**A target longitudinal speed of sound among crystals that contain calcium**

Target: a longitudinal speed of sound of 4.381 km/s, within 0.100 km/s, among 12 crystals that contain calcium. Candidates are computed in turn with r2SCAN in the unnamed plane-wave code. Earlier calculations give the volume per atom of each candidate:

| candidate | volume per atom (Å³) |
|---|---|
| Ca2Mg4Te5S (C2/m) | 26.783 |
| CaCdGeP2 (P6_3mc) | 23.328 |
| BaCaAlRuO6 (F-43m) | 11.628 |
| BaSrCa2Sb2O (Imm2) | 29.963 |
| BaCaLi2Bi2 (P-3m1) | 29.462 |
| CaSn2PbO6 (P4/mmm) | 13.242 |
| CaMg2Hg3O6 (C2/m) | 14.512 |
| Ca3SiSe (Imma) | 30.928 |
| Ca6Ge2SO (C2/m) | 24.374 |
| BaCaHf2O6 (P4/mmm) | 14.086 |
| BaCa3Cl4F4 (I4mm) | 18.955 |
| CaLi (CsCl type) | 32.111 |

For crystals that contain calcium, earlier results suggest that the longitudinal speed of sound is mostly lower where the volume per atom is larger, so the choice follows the volume per atom. First up is CaCdGeP2, at 4.824 km/s. To come down, the next choice is Ca2Mg4Te5S, whose volume per atom of 26.783 Å³ is larger. It gives 4.440 km/s. With this result the search has found its crystal, after two runs.